The aim here is to find the biaxial strain in the (11-20) plane at which the volume per atom of SiO2 (P6_422) reaches 13.53 Å³ within 0.02 Å³, using SevenNet-l3i5+D3(BJ) calculations in SevenNet. Runs are available at -3.6, -2.4, -1.2 and 0 % and at no other settings, which means the setting in question can only be one of these.

At 0 %, the first value obtained is 13.85 Å³. It is known that stretching a crystal usually gives it more volume. With the current value too high, this pointed the search toward −2.4 %, and the run there gave 13.53 Å³. After two runs, the setting −2.4 % gives 13.53 Å³ and thus meets the target of 13.53 Å³.